## Searching among crystals that contain strontium for a crystal with a prescribed heat capacity at 300 K

The aim of this numerical experiment is to find, among 11 crystals that contain strontium, one whose heat capacity at 300 K is 23.0 J/(K·mol of atoms) within 0.3 J/(K·mol of atoms). The heat capacity at 300 K is calculated with PET-OMAD-S in UPET, one candidate at a time.

Earlier calculations provide the volume per atom for every candidate, and these values are collected in the table below.

```
candidate     structure  volume per atom (Å³)
Sr3PbO            Pm-3m                 26.78
SrB6              Pm-3m                 10.39
Sr4H4BrCl3         I4mm                 19.31
BaSrF4           P4/mmm                 17.65
Ba3SrBr2N2           Pm                 27.30
SrRh2       cubic Laves                 18.39
SrCu2Se2         I4/mmm                 19.39
Sr2ZnN2          I4/mmm                 18.52
SrZn2As2          P-3m1                 21.83
Sr2Ge              Pnma                 32.31
SrHg          CsCl type                 29.98
```

Since earlier results for crystals that contain strontium show a higher heat capacity at 300 K mostly accompanying a larger volume per atom, this relation serves as a guide in the search.

The first candidate is SrCu2Se2, for which the heat capacity at 300 K comes out as 25.9 J/(K·mol of atoms). Since the result lies above the target, we turn to a crystal with a smaller volume per atom, namely SrB6 at 10.39 Å³. It gives 13.9 J/(K·mol of atoms). From the last two results on a straight line, the target lies at about 17.21 Å³ in volume per atom. The run on BaSrF4 (17.65 Å³) gives 23.9 J/(K·mol of atoms). With the target set at 23.0 J/(K·mol of atoms), the computed values and the rule behind the search indicate that the crystal sought should have a volume per atom somewhere between 10.39 Å³ and 17.65 Å³. None of the untried candidates lies in that range, so the search ends after three runs. The result that came nearest was 23.9 J/(K·mol of atoms), obtained for BaSrF4.